Finding the pressure that gives CdO (rock salt) a chosen volume per atom

In this example we want to find the pressure at which the volume per atom of CdO (rock salt) comes to 12.57 Å³, within 0.03 Å³. We answer this with calculations using PBEsol in VASP 6.6.1. Only 0, 2, 4, 6 and 8 GPa are available as settings for the runs, and any answer must be chosen from among them.

We begin with a first run at 8 GPa, which gives 12.42 Å³. Since the result so far is too low and since pressure lowers the volume per atom, the sensible next step is 4 GPa. Running it gives 12.71 Å³. A straight line through the last two runs reaches the target at about 5.9 GPa. The nearest setting available is 6 GPa, and it gives 12.56 Å³. This is close enough to 12.57 Å³ to count as a match, so no further runs are needed. In total we made three runs.